**NaInO2 (R-3m): strain along [11-20] under uniaxial stress required for a given volume per atom**

This search determined the strain along [11-20] under uniaxial stress at which the volume per atom of NaInO2 (R-3m) equalled 13.076 Å³ within 0.010 Å³, using MACE-MPA-0 in MACE 0.3.16. The available settings were limited to -2, -1, 0, +1 and +2 %, and no runs were made at other values.

At -1 %, the starting point, the result was 12.876 Å³. The value so far was too low. Since stretching a crystal usually gives it more volume, the next run used +1 %, which gave 13.008 Å³.

The straight line through the two most recent results crossed the target near +2.0 %. At +2 %, the nearest available setting, the result was 13.075 Å³. The target of 13.076 Å³ was thereby met within the tolerance, and the search ended after three runs.